At what pressure does the density of SiGe (Cm) equal 3.54 g/cm³ to within 0.01 g/cm³? This is determined by GFN1-xTB calculations in tblite 0.8.0. The set of permitted settings is restricted to 0, 1, 2 and 3 GPa.

A first calculation at 0 GPa returns 3.49 g/cm³.

Present result: too low. Relevant relation: pressure raises the density. Next setting: 1 GPa. Result at 1 GPa: 3.54 g/cm³.

The result lies within the tolerance, so the search ends here.